For Ba3HfTi2O9 (Amm2), we want the strain along [001] under uniaxial stress at which its minimum direct gap equals 3.08 eV within 0.02 eV. Runs with SCAN in VASP settle this. Before these calculations, the structures were relaxed with a different method, r2SCAN. Calculations were possible only at -2.4, -1.2, 0, +1.2 and +2.4 %.

The first run, at 0 %, gives 3.32 eV.

Since the value is too high and one run leaves the direction open, we add a run at +2.4 %, giving 3.42 eV.

Wrong direction, so we switch to −2.4 % on the other side and get 3.08 eV.

That is close enough to the target of 3.08 eV, and the search stops after three runs.

The runs discussed so far are summarised below in the order in which they were performed.

| strain (%) | minimum direct gap (eV) |
|---|---|
| 0 | 3.32 |
| 2.4 | 3.42 |
| −2.4 | 3.08 |